I searched 13 crystals of space group Pmmm for a Debye temperature of 386.3 K within 5.0 K. The Debye temperature of each candidate was computed individually with SevenNet-l3i5 in SevenNet 0.13.0.

Earlier calculations give the mean nearest-neighbour distance for every candidate, as shown below.

| candidate | mean nearest-neighbour distance (Å) |
|---|---|
| Zr3NbO8 | 2.21 |
| Mn3Ni7PdPt | 2.51 |
| MnFe2Pd5Pt4 | 2.74 |
| Al8Co3Ni5 | 2.48 |
| FeCoPd2 | 2.61 |
| Co3Ni7PdPt | 2.49 |
| Ti2AlCu | 2.70 |
| Fe3Ni8Au | 2.48 |
| GaCuAgPt | 2.66 |
| Ti2TaNbAl12 | 2.72 |
| MnFeNiPd | 2.60 |
| Al8Co3Ir5 | 2.52 |
| CoCu3 | 2.49 |

Earlier results for crystals of space group Pmmm show that those with a larger mean nearest-neighbour distance mostly have a lower Debye temperature, and I used this to guide the choice. A first calculation for Al8Co3Ni5 gave 435.7 K. The value was too high. MnFeNiPd has a larger mean nearest-neighbour distance (2.60 Å) and gave 323.2 K. I estimated the required mean nearest-neighbour distance at about 2.53 Å with a straight line through the last two points. Al8Co3Ir5, at 2.52 Å, was the closest match left and gave 383.3 K. With this result inside the tolerance, this crystal is the one sought, found after three runs.